This search determined the pressure at which the mean nearest-neighbour distance of ZnCd3Te3Se (R3m) equalled 2.6563 Å within 0.0010 Å, using Stillinger-Weber in LAMMPS. The runs were restricted to the following settings: 0, 0.5, 1 and 1.5 GPa.

Starting at 0.5 GPa, the calculation returned 2.6653 Å. The result up to this point was too high. Because pressure usually brings the atoms closer together, the setting was changed to 1.5 GPa. This gave 2.6482 Å.

A straight line through the last two runs reached the target at about 1.03 GPa. The nearest available setting, 1 GPa, gave 2.6566 Å. This met the tolerance, and the search stopped after three runs.

A record of all runs, kept in the order in which they were made, follows.

| pressure (GPa) | mean nearest-neighbour distance (Å) |
|---|---|
| 0.5 | 2.6653 |
| 1.5 | 2.6482 |
| 1 | 2.6566 |